Which strain along [11-20] under uniaxial stress gives TaWSe4 (P-6m2) the density I want

At which strain along [11-20] under uniaxial stress does the density of TaWSe4 (P-6m2) reach 9.200 g/cm³, within 0.010 g/cm³? I answered this with PBE+D3(BJ) calculations in VASP. Runs are possible at -2, -1, 0, +1 and +2 % and at no other settings.

At 0 % the result is 9.146 g/cm³. The result so far is too low. Since stretching a crystal usually lowers its density, I moved to -1 %, which gives 9.205 g/cm³. This meets the target of 9.200 g/cm³ within the tolerance, and I stopped after two runs.